A crystal with the chosen minimum direct gap among crystals that contain gallium

The question is which of 13 crystals that contain gallium has a minimum direct gap of 1.9 eV, within 0.1 eV. The minimum direct gap is calculated for one candidate at a time with PBE0 in VASP. Structural relaxation was done beforehand with PBE. The candidates and their known mean atomic masses are:

```
candidate,mean atomic mass (u)
AlGa4Sb5 (Imm2),91.47
GaInN2 (P3m1),53.14
GaInCu2O4 (P-3m1),46.95
AlGa2Cu3O6 (C2/m),37.76
AlGaInN3 (Cc),42.26
Al2GaIn2Sb5 (R3m),96.21
Ga4SbAs3 (P-43m),78.18
Ga2AsP (R3m),61.34
Ga3BAs4 (P-43m),64.96
GaInO3 (R3c),46.51
Al2GaP2N (P3m1),33.27
ScAlGaInS6 (R3),44.88
AlGa4SbAs4 (Imm2),72.73
```

Earlier results for crystals that contain gallium show that those with a higher mean atomic mass mostly have a smaller minimum direct gap. This guides the choice of the next candidate.

Al2GaIn2Sb5 is calculated first and gives 1.1 eV. The value falls short, so I move to Ga4SbAs3, where the mean atomic mass is lower (78.18 u). It gives 1.3 eV. Below target. The next choice is Ga3BAs4, with a lower mean atomic mass of 64.96 u, giving 2.0 eV. That matches the target of 1.9 eV, and the search stops after three runs.